Screening crystals that contain indium for a target band gap

Among 11 crystals that contain indium, one with a band gap of 1.28 eV (within 0.08 eV) is sought. Candidates are calculated one after the other with r2SCAN in VASP. The crystal structures had been relaxed beforehand with PBEsol, a different method from the one used here.

The known values of mean atomic mass for all candidates are given in the following table.

| candidate | structure | mean atomic mass (u) |
|---|---|---|
| Y2GaInO6 | P-6m2 | 46 |
| GaIn4P5 | Imm2 | 68 |
| InNiPdSn | P3m1 | 100 |
| GaIn2Te3 | P-3m1 | 114 |
| In8CdAu | C222 | 123 |
| Al2InP3 | I-4m2 | 44 |
| GaInN2 | P-6m2 | 53 |
| Y2ScInN4 | R3m | 49 |
| AlIn2SbP2 | Imm2 | 73 |
| Al2InN3 | P6_3mc | 35 |
| In8Cu2AgAu | P422 | 113 |

Among crystals that contain indium, band gap mostly falls as mean atomic mass rises according to earlier results. This trend was used to pick the next candidate.

1. The search begins with GaInN2. Its band gap comes out as 0.29 eV.
2. To bring the result up, Al2InN3 was tried, having a lower mean atomic mass of 35 u. It gives 1.72 eV.
3. Taking the last two results as a straight line, the target corresponds to a mean atomic mass of roughly 41 u. Al2InP3 (44 u) is the nearest remaining candidate, and 1.88 eV is obtained for it.
4. Contrary to the rule of thumb, Al2InP3 moved the result away from the target. Mean atomic mass alone does not decide the outcome, and the search goes on. As the result is above the target, Y2ScInN4 was chosen next for its higher mean atomic mass (49 u). This gives 1.24 eV.

With the target of 1.28 eV matched within tolerance, the search ends at this crystal after four runs.